A value of the pressure is sought for which CoCu5Sn2 (Pmm2) has a lattice parameter a of 4.279 Å, within 0.004 Å. The lattice parameter a is calculated with PBE using VASP. Runs are limited to the following settings: 0, 2.5, 5 and 10 GPa.

The first run, at 2.5 GPa, gives 4.299 Å. So far the value is too high. It is known that pressure usually shortens the lattice parameters, and the search is therefore moved to 10 GPa, where 4.246 Å results.

From a straight line through the two latest points, the target is expected at about 5.3 GPa. A run at 5 GPa, the nearest possible setting, gives 4.280 Å. With this result inside the tolerance, the search is complete after three runs.